## Finding the biaxial strain in the (010) plane that gives Sb2Se3 (Pnma) the wanted density

The goal is a density of 5.72 g/cm³ for Sb2Se3 (Pnma), within 0.01 g/cm³. We vary the biaxial strain in the (010) plane and calculate each setting with rVV10 in the unnamed code. We pick the answer from -3, -2, -1 and 0 %, because those are the only settings we can run.

Starting at 0 %, we obtain 5.53 g/cm³. With the value too low, we turn to -1 %, because stretching a crystal usually lowers its density. This run gives 5.61 g/cm³.

A straight line through the last two points meets the target at roughly -2.4 %. At -2 %, the nearest setting, we get 5.69 g/cm³. We keep going the same way and try -3 %, which gives 5.76 g/cm³. Between -3 % and -2 % there is no further setting to try, and neither result falls within the tolerance of the target. The best we have is -2 %, which gives 5.69 g/cm³. Interpolating linearly, 5.72 g/cm³ would lie at about -2.4 %.

The table below lists every run described above, in the order we made them.

| strain (%) | density (g/cm³) |
|---|---|
| 0 | 5.53 |
| -1 | 5.61 |
| -2 | 5.69 |
| -3 | 5.76 |